The question is at what biaxial strain in the (001) plane the in-plane stress of Sr3Ca3ZnAu2Hg (Amm2) reaches -1.2 GPa, to within 0.1 GPa. It is answered by calculations with PET-OMAD-S in UPET 0.3.1. Runs can only be done at -2.4, -1.2, +1.2 and +2.4 %. Nothing in between is available.

First run at -1.2 %: -0.6 GPa.

-2.4 % was chosen next because more stretching needs more tensile stress and the last value was too high. It comes out at -1.2 GPa. That is within the tolerance of the target, so the search stops here after two runs.